### Search over biaxial strain in the (0001) plane for a prescribed density of Ga3InP4 (R3m)

We sought the biaxial strain in the (0001) plane at which the density of Ga3InP4 (R3m) reaches 4.486 g/cm³, within 0.020 g/cm³, using PBEsol calculations in SIESTA 5.4.2. Runs are available at -3, -1.5, 0, +1.5 and +3 % and at no other settings.

At 0 %, the calculated value is 4.274 g/cm³.

The value obtained so far is too low. Since stretching a crystal usually lowers its density, the next run was made at -3 %, which gives 4.473 g/cm³.

This meets the target within the tolerance, and the search is therefore complete.